Calculations with HSE06+D3 in VASP 6.6.1, performed for one candidate at a time, were used to find which of 8 point defects in crystals that contain sulfur has a gap between filled and empty levels of 2.52 eV, within 0.06 eV.

Below, the candidates are listed together with their distance to the site's neighbours, taken from earlier calculations.

| candidate | crystal structure | defect | mean distance to neighbours (Å) |
|---|---|---|---|
| SiS2 | Ibam | Br-doped, cell of 48 atoms | 2.50 |
| Sb2S3 | Pnma | As-doped, cell of 40 atoms | 2.67 |
| GaS | R-3m | 12.5% Al | 2.34 |
| P2S7 | P-1 | Sb-doped, cell of 36 atoms | 2.49 |
| SnS2 | P6_3mc | 25% Se | 2.51 |
| HgS | P3_221 | 8.33% Cd | 2.49 |
| Bi2Te2S | R-3m | Sb-doped, cell of 35 atoms | 2.98 |
| Sb2AsS2 | C2/m | In-doped, cell of 30 atoms | 2.57 |

For point defects in crystals that contain sulfur, earlier results indicate that the gap between filled and empty levels is mostly smaller where the distance to the site's neighbours is larger. This served as a guide in the search.

The first candidate, In-doped Sb2AsS2, gives a gap between filled and empty levels of 1.02 eV.

The result falls short of the target. Moving to a smaller distance to the site's neighbours, we calculated GaS with 12.5% Al (2.34 Å) and obtained 2.55 eV.

No other candidates were needed, because this crystal meets the target of 2.52 eV within the tolerance.